This entry searches 9 crystals of space group C222 for one with an effective hole mass of 0.28 mₑ, within 0.02 mₑ. Each candidate is calculated in turn with PBEsol in VASP.

The band gap of each candidate comes from earlier calculations and is collected in the following table.

| candidate | band gap (eV) |
|---|---|
| B6SbAsP4 | 0.67 |
| MgCdHgTe3 | 0.58 |
| Y3AlGa3InN8 | 1.71 |
| Al5InSb2As4 | 0.89 |
| Y3AlGa2In2N8 | 0.85 |
| MgZn5O6 | 1.01 |
| Al2GaP3 | 1.47 |
| SnC2O6 | 2.33 |
| AlGaIn4As2P4 | 0.64 |

The choice here is guided by earlier results for crystals of space group C222, where a larger band gap has mostly come with a larger effective hole mass.

First up is SnC2O6, with a result of 2.29 mₑ. Since the result is above the target, a crystal with a smaller band gap comes next. MgCdHgTe3, at 0.58 eV, gives 0.16 mₑ. From a straight line through the last two points, the target corresponds to a band gap of roughly 0.68 eV. Among the remaining crystals, B6SbAsP4 with 0.67 eV comes closest. It gives 0.27 mₑ. This is the crystal that was being looked for, so the search ends here.